Using PBEsol in SIESTA 5.4.2, we look for the biaxial strain in the (11-20) plane that brings the mean nearest-neighbour distance of K2PtC2 (P-3m1) to 2.1420 Å, within 0.0020 Å. Runs are available at 0, +1.5, +3 and +4.5 % and at no other setting, so the answer must be one of these.

Our first setting is 0 %. It gives 2.1116 Å. The value so far is too low. Since stretching a crystal usually moves its atoms apart, we move to +3 %, which gives 2.1320 Å. We fit a straight line to the last two runs and read off about +4.5 %. The run at +4.5 %, nearest to that, gives 2.1418 Å. This is within the tolerance, so the search stops here.

Here are all the runs from this section, in the order we carried them out.

```
strain (%)	mean nearest-neighbour distance (Å)
0	2.1116
3	2.1320
4.5	2.1418
```